## Isotropic strain and the pressure of C (graphite)

Question: at which isotropic strain does the pressure of C (graphite) reach 14.0 GPa, within 4.0 GPa? Calculations with PBE+D3(BJ) in the unnamed code answer it. Runs can be made only at -5.16, -2.67, -1.35, +1.62 and +1.91 %. Settings in between cannot be run.

At +1.91 %, the first run gives -14.8 GPa. Because compressing the lattice raises the pressure and the current value is too low, the next setting to try is -1.35 %. This yields 13.0 GPa. This lies within the tolerance. The search ends.